**PtSnS4 (P3m1): setting the mean nearest-neighbour distance by adjusting the biaxial strain in the (0001) plane**

You wanted to know what biaxial strain in the (0001) plane brings the mean nearest-neighbour distance of PtSnS4 (P3m1) to 2.468 Å, give or take 0.001 Å. I ran rev-vdW-DF2 calculations in Quantum ESPRESSO to find out. Bear in mind that the only settings available for runs are -3, -2, -1 and 0 %.

The first run, at -1 %, gave 2.484 Å. Because stretching a crystal usually moves its atoms apart, a value that is too high tells you which side of the range to search. I therefore went to -3 % and got 2.468 Å. That falls within the tolerance, so no further runs were needed.